The question is which biaxial strain in the (111) plane gives AlAs (zinc blende) a density of 3.597 g/cm³, within 0.006 g/cm³. Runs at several settings with PBEsol in GPAW 26.7.0 answer it. For reference, the available settings are -0.8, 0, +0.8 and +1.6 %, and no others.

We begin at 0 %, which gives 3.684 g/cm³.

A value that is too high calls for a change of setting, and stretching a crystal usually lowers its density. The next choice is +0.8 %, with a result of 3.642 g/cm³.

A straight line through the last two runs reaches the target at about +1.66 %. The nearest available setting is +1.6 %, which gives 3.600 g/cm³.

That is close enough to the target of 3.597 g/cm³, and the search stops here.